This search goes through 13 crystals of three elements looking for an effective electron mass of 0.46 mₑ, within 0.04 mₑ. We run LDA in CP2K 2026.2 on one candidate at a time. All geometries come from an earlier relaxation with rVV10.

We already have the minimum direct gap for all candidates from earlier work, as follows.

| candidate | minimum direct gap (eV) |
|---|---|
| Ga2Ge2O5 (P-3m1) | 0.7 |
| AlBN2 (Amm2) | 2.8 |
| MgSn3O4 (P4mm) | 1.8 |
| H3CCl (P2_1/c) | 5.1 |
| B6AsN5 (R32) | 1.6 |
| CdSn3O4 (P4mm) | 1.3 |
| ZnSn3O4 (P4mm) | 1.6 |
| AlB3N4 (Amm2) | 2.7 |
| Sn2SeS (Amm2) | 0.4 |
| H3CF (P2_1/c) | 7.2 |
| B6PN5 (R32) | 1.8 |
| GeSn3O4 (P4mm) | 1.5 |
| SnPb5O6 (Pm) | 1.5 |

Among crystals of three elements, a larger minimum direct gap has mostly gone with a larger effective electron mass in earlier results, so that is our guide here. The first candidate is Ga2Ge2O5, and it gives 0.19 mₑ. Since we fell short, the next candidate is MgSn3O4, whose minimum direct gap is larger at 1.8 eV. It comes out at 0.50 mₑ. This is the one we were looking for, found after two runs.